We want to find the thickness of a film with (100) faces at which GeO2 (rutile) has an ionisation energy of 8.523 eV, give or take 0.010 eV. The runs use PBE+D3(BJ) in CP2K. For this question the available settings are 4.4, 6.6, 8.8 and 11 Å. Intermediate values cannot be run.

At 11 Å, the first calculation gives 8.463 eV.

Since the first run, at the very edge of the range, fell short of the target, the search could only move one way. The run at 8.8 Å followed and returned 8.520 eV. With this result inside the tolerance, the search is complete. It took two runs in total.